A target in-plane stress for ZrSi3O8 (P-4m2) and the biaxial strain in the (001) plane that yields it

This search concerns ZrSi3O8 (P-4m2). We want its in-plane stress to come to -1.374 GPa, within 0.300 GPa, by choosing the biaxial strain in the (001) plane. Each setting is calculated with rigid-ion Morse in LAMMPS. The calculations can be done only at -3, -1.5, +1.5 and +3 %.

We start at +3 %. The result is 2.482 GPa. The result so far is too high. We know that more stretching needs more tensile stress. So the next run uses -1.5 %. It gives -1.391 GPa. The value lies within the tolerance. We stop after two runs. To hit exactly -1.374 GPa, the setting would be about -1.48 %. This follows from interpolation between the runs.